A series of PBEsol calculations with SIESTA was used to identify the strain along [110] under uniaxial stress at which the volume per atom of CsCdF3 (cubic perovskite) comes to 17.831 Å³, within 0.010 Å³. Calculations are available only at the following settings: -2, -1, 0, +1 and +2 %.

The first setting, -1 %, gives a value of 17.675 Å³. It is known that stretching a crystal usually gives it more volume. As the value so far was too low, the search moved to 0 %, where the result was 17.731 Å³. From a linear estimate based on the last two runs, the target should be reached near +1.8 %. The run at +2 %, the nearest available setting, gives 17.853 Å³. The target lies between the results at 0 % and +2 %, so the next run was made at +1 %. It gives 17.792 Å³. The search ends without a setting that meets the tolerance. The target of 17.831 Å³ falls between the results obtained at +1 % and +2 %, which are adjacent among the available settings. The nearest value, 17.853 Å³, belongs to +2 %. A straight line between the two results would reach the target at about +1.6 %.